The task is to find which of 13 crystals of three elements has an effective hole mass of 0.50 mₑ, to within 0.06 mₑ. The effective hole mass is calculated for one candidate at a time with PBE+D3 in SIESTA 5.4.2. Values of band gap from earlier calculations are available for all candidates and are given here.

```
candidate  structure  band gap (eV)
MgZnSe2          R3m           1.80
Mg5Te4Se         R3m           2.12
Mg3ZnTe4       P-43m           2.04
MgHgBr4        P-4m2           2.21
Ga3In2N5          C2           0.62
ZnSiN2        Pna2_1           3.62
In2SeS         P-6m2           0.33
Al3As2P         Imm2           1.47
Al5SbAs4          Cm           1.19
BaClF         P4/nmm           5.87
Zn4TeSe3       P-43m           1.27
LiBiO3           R-3           0.84
ZnPbTe2         P3m1           0.53
```

Earlier results for crystals of three elements show that those with a larger band gap mostly have a larger effective hole mass. This guides the choice of candidates.

The first calculation, for LiBiO3, yields 3.27 mₑ.

Being too high, this points towards a smaller band gap. The candidate ZnPbTe2, with a band gap of 0.53 eV, gives 0.46 mₑ.

That matches the target of 0.50 mₑ, so this is the crystal being looked for.